Tuning the mean nearest-neighbour distance of B2SbAs (P-4m2) by means of the biaxial strain in the (001) plane

At what biaxial strain in the (001) plane does the mean nearest-neighbour distance of B2SbAs (P-4m2) reach 2.0960 Å, to within 0.0010 Å? This is answered with a series of LDA calculations in GPAW. Calculations can be carried out only at -2.25, -1.5, -0.75 and 0 %, so any answer is restricted to these settings.

We start at 0 %, which gives 2.1200 Å. At this point the result is too high. It is known that stretching a crystal usually moves its atoms apart, so the search moves to -0.75 %, obtaining 2.1118 Å. The last two runs, joined by a straight line, point to about -2.20 %. Running at the nearest available setting, -2.25 %, gives 2.0955 Å. That is within the tolerance of the target value, and no further runs are needed.